The lattice parameter a of BaMoO3 (cubic perovskite) should come to 3.973 Å, within 0.002 Å. The question is which pressure achieves this, and PBEsol calculations in VASP settle it. The calculations could be run only at 0, 2, 4 and 6 GPa.

We start at 2 GPa. The result is 3.998 Å.

So far the value is too high. Physics tells us that pressure usually shortens the lattice parameters. That points the search toward 6 GPa. The run there gives 3.973 Å.

That counts as a match for 3.973 Å. The search stops after two runs.